Target effective hole mass: a search among crystals of three elements

We are looking among 11 crystals of three elements for one with an effective hole mass of 0.334 mₑ, give or take 0.040 mₑ. Candidates are calculated one by one with HSE06 in VASP 6.6.1. The minimum direct gap for each candidate is already known from earlier calculations:

```
candidate         structure  minimum direct gap (eV)
In2Ge2O7               C2/m                    3.901
SrSiO3     cubic perovskite                    5.454
MgZnSe2              Pmc2_1                    2.942
YCuS2                  R-3m                    3.708
MgGeN2                I-42d                    4.054
MgHgS2                I-42d                    2.286
AlAgTe2               P-4m2                    1.447
NbRuBi         half-Heusler                    2.241
AlAgTe2                P3m1                    1.156
YVO4               I4_1/amd                    4.558
KGaS2                 I-42d                    3.772
```

Within crystals of three elements, the effective hole mass is mostly larger when the minimum direct gap is larger, based on earlier results. We lean on that here.

For the first candidate, YCuS2, the effective hole mass is 0.558 mₑ. The result is above target, so a smaller minimum direct gap is called for. MgZnSe2 has 2.942 eV and comes out at 0.440 mₑ. A straight line through the last two results puts the target at a minimum direct gap of about 2.254 eV. Of the crystals left, NbRuBi comes nearest, at 2.241 eV, and it gives 0.588 mₑ. Against the rule of thumb, NbRuBi ends up further from the target. Minimum direct gap is only part of the picture, so the search goes on. Since the value is too high, we try AlAgTe2 (P-4m2), which has a smaller minimum direct gap of 1.447 eV. Result: 0.309 mₑ. This is the crystal we were looking for, so the search stops after four runs.